We now use CP2K and LDA to find out at what strain along [001] under uniaxial stress the volume per atom of Cu2ZnSnSe4 (I-42m) comes to 22.150 Å³, allowing a tolerance of 0.007 Å³. We are limited to a fixed set of settings here, namely -3, -2, -1 and 0 %, so no other values can be chosen.

We begin at -2 %, which gives 22.055 Å³. At the moment the value is too low. It helps to recall that stretching a crystal usually gives it more volume. Following this, we choose -1 %, and the result is 22.101 Å³. If we draw a straight line through the last two results, it meets the target at roughly +0.1 %. We therefore run at 0 %, the closest available setting, and get 22.149 Å³. The result is close enough to the target value of 22.150 Å³, so no further runs are needed.